Here it is shown how one of 10 crystals that contain zinc can be found with a band gap within 0.07 eV of 1.02 eV. Each calculation is made with r2SCAN in VASP 6.6.1 and covers a single candidate. Before these calculations, the crystal structures had been relaxed with PBE. Each candidate has a known mean atomic mass, and these values are listed in the following table.

```
candidate    structure  mean atomic mass (u)
MgZnSiGeO6          R3                 28.64
Zn2Cd3SeS4         R3m                 67.52
ZnCd3S4          P-43m                 66.36
Zn2CdO3         Cmc2_1                 48.53
MgZn3O4             Pm                 35.56
TiZnNiCu          P4mm                 58.87
Zn2Ni3Pd3N2       P4mm                 65.41
ZnSnBi2            R3m                150.51
Zn2GeO3           P3m1                 41.90
PrZn5           P6/mmm                 77.97
```

From earlier results it is known that, for crystals that contain zinc, the band gap is mostly smaller when the mean atomic mass is higher. This rule, which is limited to crystals that contain zinc, is followed here.

A value of 1.71 eV is obtained for MgZn3O4, the first candidate. The value is too high. The next candidate is therefore TiZnNiCu, whose mean atomic mass of 58.87 u is higher, and 0.00 eV is found for it. A straight line through the last two results puts the target at a mean atomic mass of about 44.97 u. Of the remaining candidates, Zn2GeO3 comes nearest, with 41.90 u, and gives 0.95 eV. This crystal is therefore the one that was looked for, and the search is complete.